**Biaxial strain in the (0001) plane required for a given in-plane stress in ZnCdO2 (P3m1)**

The biaxial strain in the (0001) plane at which ZnCdO2 (P3m1) attains an in-plane stress of -1.2 GPa, within 0.2 GPa, is sought through calculations with PBEsol in VASP 6.6.1. Results are available solely for -1.5, -0.75, +0.75 and +1.5 %.

Initially, at -1.5 %, the value is -2.1 GPa.

The value so far is too low. Since more stretching needs more tensile stress, the next run uses +0.75 %, which gives 1.0 GPa.

A straight line through the last two runs reaches the target at about -0.85 %, and the nearest available setting, -0.75 %, gives -1.1 GPa.

The target of -1.2 GPa is thus met within the tolerance.

The following table lists all runs in chronological order.

```
strain (%),in-plane stress (GPa)
-1.5,-2.1
0.75,1.0
-0.75,-1.1
```